The aim is to find the pressure at which the density of InB3As2N2 (R3m) reaches 6.0 g/cm³, within 0.1 g/cm³. This is determined by a series of r2SCAN calculations in VASP. Calculations are available only at the following settings: 0, 4, 8, 12 and 16 GPa.

Starting at 0 GPa, one obtains 5.4 g/cm³. So far the value is too low. It is known that pressure raises the density. The search therefore moves to 4 GPa, and the result is 5.6 g/cm³. According to a linear estimate based on the last two runs, the target should be met at about 12.0 GPa. At 12 GPa, the nearest setting that can be used, the result is 5.8 g/cm³. Drawing a straight line through the two most recent points, one expects the target at roughly 20.0 GPa. The run at 16 GPa, the nearest available setting, gives 6.0 g/cm³. This agrees with the target of 6.0 g/cm³ within the tolerance, and the search ends after four runs.